Using UPET 0.3.1 with PET-OMat-S, we determined which biaxial strain in the (001) plane brings the density of CsCl (CsCl type) to 3.720 g/cm³, allowing a deviation of 0.005 g/cm³. Runs are available at 0, +0.5, +1 and +1.5 % and at no other settings.

A calculation at +1 % gives a value of 3.689 g/cm³. The value obtained so far is too low. Since stretching a crystal usually lowers its density, the next run was made at 0 %, which gives 3.750 g/cm³. From the last two runs, a linear estimate puts the target at approximately +0.49 %. At +0.5 %, the closest available setting, the value is 3.720 g/cm³. The search therefore ends at +0.5 %, with 3.720 g/cm³, after three runs.